For MgHf2ZnO6 (R3), the biaxial strain in the (0001) plane is varied until the mean nearest-neighbour distance reaches 2.004 Å within 0.001 Å. Each run is a PBEsol calculation in VASP. At present, the runs are limited to -2.4, -1.6, -0.8 and 0 %.

A first calculation at 0 % yields 2.028 Å. It is known that stretching a crystal usually moves its atoms apart. With the current value too high, the next setting is −1.6 %, and it gives 2.011 Å. The last two runs, joined by a straight line, point to about −2.26 %. The nearest setting available is −2.4 %, and it gives 2.004 Å. That result is close enough to 2.004 Å, and the search stops after three runs.